Crystals that contain copper: search by bulk modulus

This search goes through 9 crystals that contain copper until one reaches a bulk modulus of 41.37 GPa within 5.00 GPa. Calculations use PET-OMat-S in UPET, one candidate at a time. Known values of formation energy from earlier calculations are collected here for all candidates.

| candidate | structure | formation energy (eV/atom) |
|---|---|---|
| CuAuPd4Sn2 | Pmmm | −0.37 |
| CoNi2Cu2Rh | P3m1 | 0.08 |
| BaFeCuAs2 | I-4m2 | −0.48 |
| NaCuSe | P4/nmm | −0.60 |
| NiCu5Sn2 | Pmm2 | −0.03 |
| Co6Cu5Ru3 | P3m1 | 0.14 |
| Co2Cu | CdI2 type | 0.08 |
| TiNi2Cu | R3m | 0.02 |
| CdCu2PbTe4 | I-42m | −0.18 |

Earlier results for crystals that contain copper show that those with a higher formation energy mostly have a higher bulk modulus. This guides the choice of the next candidate.

We start with Co6Cu5Ru3. Its bulk modulus comes out as 177.26 GPa.

Above the target, so the search turns to a lower formation energy. CuAuPd4Sn2, at −0.37 eV/atom, yields 129.27 GPa.

The result is above the target. We move to a lower formation energy and try NaCuSe (−0.60 eV/atom), which gives 41.41 GPa.

The search therefore ends here, with this crystal as the one sought.